The aim is an electron affinity of 4.797 eV for CrBr3 (single layer), within 0.007 eV. The biaxial strain in its plane required is searched for with PBE in ABINIT. Calculations are available for 0, +0.5, +1 and +1.5 % only.

At 0 %, the first run yields 4.782 eV. The first run was made at the extreme setting and gave a value that is too low, so only settings on one side remain. The next run, at +1 %, gives 4.851 eV.

Since the target is bracketed by the runs at 0 % and +1 %, the next run is made at +0.5 %, between the two. It yields 4.817 eV. The results for the neighbouring settings 0 % and +0.5 % bracket the target of 4.797 eV, and no setting in between is available. Neither is within the tolerance. 0 % is closest, with 4.782 eV. By linear interpolation the target corresponds to about +0.21 %.